At which pressure does the minimum direct gap of Al2GaSb2As (Imm2) reach 0.765 eV, within 0.010 eV? We answer this with PBEsol+D3(BJ) calculations in GPAW. Structures were relaxed beforehand with PBEsol. Calculations are available only at 0, 1.5, 3, 4.5 and 6 GPa.

We begin at 3 GPa and obtain 0.703 eV. A second point is needed, as the value is too low and its trend unknown. At 1.5 GPa, it is 0.628 eV. A straight line through the last two runs reaches the target at about 4.2 GPa. The nearest available setting, 4.5 GPa, gives 0.761 eV. This meets the target of 0.765 eV within tolerance, ending the search after three runs.